**Reaching a wanted entropy at 298 K in CoSi2 (fluorite) by adjusting the pressure**

The question for CoSi2 (fluorite) is this: at which pressure does its entropy at 298 K come to 19.91 J/(K·mol of atoms), within 0.04 J/(K·mol of atoms)? Calculations with PBEsol in Quantum ESPRESSO will tell us. The only settings at which we can run the calculation are 0, 1.5, 3 and 4.5 GPa.

The first run, at 4.5 GPa, gives 19.64 J/(K·mol of atoms). A value that is too low at an end of the range tells us which way to go, since settings exist on one side only. The next step is 1.5 GPa, and this run gives 20.15 J/(K·mol of atoms). A linear estimate from the last two runs places the target near 2.9 GPa. The nearest setting we can use is 3 GPa, and there the calculation gives 19.89 J/(K·mol of atoms). That falls within the tolerance, so no further runs are needed, and the search is complete after three runs.

All of the runs described above appear in the table below, which keeps them in the order in which they were made.

| pressure (GPa) | entropy at 298 K (J/(K·mol of atoms)) |
|---|---|
| 4.5 | 19.64 |
| 1.5 | 20.15 |
| 3 | 19.89 |